Runs with SevenNet-l3i5 in SevenNet are used to find the biaxial strain in the (10-10) plane at which SrHfCu10 (P6/mmm) reaches a density of 8.295 g/cm³. A deviation of up to 0.010 g/cm³ is accepted. The runs are limited to -1.5, -0.75, 0, +0.75 and +1.5 %.

First run: at 0 %, the value is 8.412 g/cm³. The value so far is too high. We know that stretching a crystal usually lowers its density. This points to +1.5 % as the next setting. It gives 8.297 g/cm³. This result meets the target. The search stops after two runs.